**Crystals that contain arsenic: looking for a chosen maximum zone-centre phonon frequency without LO shift**

Using PET-MAD-S 1.6 in UPET, we go through 12 crystals that contain arsenic one by one, looking for a maximum zone-centre phonon frequency without LO shift of 269 cm⁻¹ within 20 cm⁻¹. We already have the bulk modulus for all candidates from earlier calculations. Here they are:

```
candidate,structure,bulk modulus (GPa)
Ga5InSb4As2,P3m1,52.0
Zn2Si2SbAsP2,P1,70.8
Ga2InSb3As2P4,P1,45.6
In5Sb4As,Imm2,45.3
BSi2As,I-42d,106.6
CaCuAs,I4_1md,63.4
Al6BAs6P,Imm2,74.7
AlGa5As4P2,Pmm2,68.3
Hg2AsI,R-3m,42.7
ZnSiSbAs,I2_12_12_1,59.7
Ga2InB3As2P4,P1,95.6
TaCu3As2I2,Cmm2,28.4
```

Past results for crystals that contain arsenic point the way: a higher bulk modulus has mostly come with a higher maximum zone-centre phonon frequency without LO shift, and the choice follows from that.

The search begins with Al6BAs6P. Its maximum zone-centre phonon frequency without LO shift is 570 cm⁻¹.

The value lies above the target, and Hg2AsI, whose bulk modulus of 42.7 GPa is lower, is tried next. The result is 114 cm⁻¹.

A linear estimate based on the last two results gives a bulk modulus of roughly 53.6 GPa. Among those left, Ga5InSb4As2 is closest at 52.0 GPa. Its result is 256 cm⁻¹.

That fits the target of 269 cm⁻¹, so this crystal is the answer.